The question addressed here is the biaxial strain in the (010) plane needed for the volume per atom of VWO4 (Pmn2_1) to reach 10.832 Å³ within 0.020 Å³. It is answered by PBE calculations run in VASP. Calculations are available only at -1.5, 0, +1.5 and +3 %.

Beginning at −1.5 %, the calculation returns 10.664 Å³.

So far the value is too low. It is known that stretching a crystal usually gives it more volume. The next run accordingly used 0 % and obtained 10.819 Å³. This meets the target 10.832 Å³ within the tolerance, and no further run is needed.